# Searching crystals of two elements for a wanted density

Question: which of 12 crystals of two elements reaches a density of 9.17 g/cm³, to within 0.60 g/cm³? Candidates are run one after another with rev-vdW-DF2 in CP2K.

Here is the mean atomic mass of every candidate, known beforehand:

```
candidate   structure  mean atomic mass (u)
ZrCl4            P2/c                    47
Li3As           Fm-3m                    24
NbW2             Fmmm                   154
SnS2             R-3m                    61
WN            WC type                    99
TaW         CsCl type                   182
CdPt3      Cu3Au type                   174
WP2            I4/mcm                    82
GaIr3      Cu3Au type                   162
Zr2N           rutile                    65
BaSe3            C2/m                    94
Bi2Te3           R-3m                   160
```

The choice is guided by earlier results for crystals of two elements, where the density is mostly higher when the mean atomic mass is higher.

First up is GaIr3. Its density comes out at 18.60 g/cm³.

The result is above the target, so the next candidate should have a lower mean atomic mass. WP2, with 82 u, comes out at 9.24 g/cm³.

That matches the target of 9.17 g/cm³, so the search ends here.